The minimum direct gap of SnCO4 (I-4) depends on the biaxial strain in the (001) plane. We look for the biaxial strain in the (001) plane at which it equals 3.777 eV, within 0.006 eV. All runs use r2SCAN in GPAW 26.7.0. The crystal structures were relaxed beforehand with PBE. Only the settings -2.4, -1.2, 0, +1.2 and +2.4 % are available for the calculations.

A first calculation at 0 % yields 3.760 eV. The value falls short of the target. We do not yet know the direction of change, so a second run is made at −2.4 %. The result is 3.813 eV. The linear estimate is −0.8 %. Of the available settings, −1.2 % is nearest. It yields 3.788 eV. No available setting meets the tolerance. The target 3.777 eV falls between the results for −1.2 % and 0 %, which are neighbours. We report −1.2 % as the closest, giving 3.788 eV. Linear interpolation puts the target near −0.7 %.